## A survey of crystals of space group P4/mmm that contain oxygen in pursuit of a target density of states near the Fermi level

Here, 11 crystals of space group P4/mmm that contain oxygen are candidates for a density of states near the Fermi level of 0.09 states/eV per atom, with a tolerance of 0.01 states/eV per atom. Their densities of states near the Fermi level are calculated singly with rSCAN, run in VASP 6.6.1, until one fits.

Previous calculations have established the volume per atom of all the candidates, which are summarised in the table below.

| candidate | volume per atom (Å³) |
|---|---|
| CdHgO2 | 13.822 |
| VPbNO2 | 11.535 |
| Sr2FeNiO6 | 11.008 |
| Sr2NbPbO6 | 14.925 |
| LiInO | 13.270 |
| PbSbNO2 | 13.223 |
| Sr2HfNbO6 | 13.619 |
| LiCoO2 | 8.066 |
| VO2F | 12.439 |
| Sr2TiNbO6 | 12.730 |
| BaZrFe2O6 | 11.297 |

Among crystals of space group P4/mmm that contain oxygen, previous calculations indicate that a larger volume per atom usually goes with a lower density of states near the Fermi level. This trend informs which candidate to examine next.

The first candidate is CdHgO2, whose density of states near the Fermi level comes out as 0.14 states/eV per atom.

Too high, then. Moving to a larger volume per atom leads to Sr2NbPbO6 (14.925 Å³), for which the calculation returns 0.09 states/eV per atom.

The result identifies this crystal as the one sought, which concludes the search.